Locating the strain along [100] under uniaxial stress at which HfNbO4 (P-4m2) attains a prescribed density

Calculations with PBEsol in VASP 6.6.1 are used to determine the strain along [100] under uniaxial stress at which HfNbO4 (P-4m2) attains a density of 8.826 g/cm³, to within 0.009 g/cm³. It should be kept in mind that the available settings are restricted to -4.5, -3, -1.5 and 0 %, and no calculation can be performed between or beyond them.

Starting at 0 %, one obtains 8.809 g/cm³. It is known that stretching a crystal usually lowers its density. With the current value too low, this fixes the side on which the search must continue, and the run with -3 % returned 8.899 g/cm³.

Because the target lies between what -3 % and 0 % give, a run at the intermediate setting -1.5 % follows, with the result 8.855 g/cm³. Although the results for -1.5 % and 0 %, which are neighbours among the available settings, bracket 8.826 g/cm³, neither falls within the tolerance, and the search closes without success. The closer result belongs to 0 %, at 8.809 g/cm³, and a linear interpolation places the target at roughly -0.6 %.